Question: which biaxial strain in the (110) plane gives ZrHfSi2O8 (I-4m2) an in-plane stress of -2.355 GPa, to within 0.300 GPa? Runs with UPET at the PET-OMat-S level settle it. The calculations are limited to -1, -0.5, +0.5 and +1 %.

Starting at +1 %, we obtain 3.108 GPa. Because more stretching needs more tensile stress, a result that is too high points to +0.5 %. That run gives 1.571 GPa. From a straight line through the last two runs, the estimate is -0.78 %. The run at -1 %, nearest to it, gives -3.263 GPa. A straight line through the last two runs reaches the target near -0.72 %. The nearest available setting, -0.5 %, gives -1.615 GPa. The target of -2.355 GPa falls between the results for -1 % and -0.5 %, two adjacent settings, and neither result is within tolerance. So no setting fits. The closest is -0.5 % (-1.615 GPa), and a straight line between the two meets the target at roughly -0.72 %.

The runs described above, in sequence:

```
strain (%)  in-plane stress (GPa)
1                           3.108
0.5                         1.571
-1                         -3.263
-0.5                       -1.615
```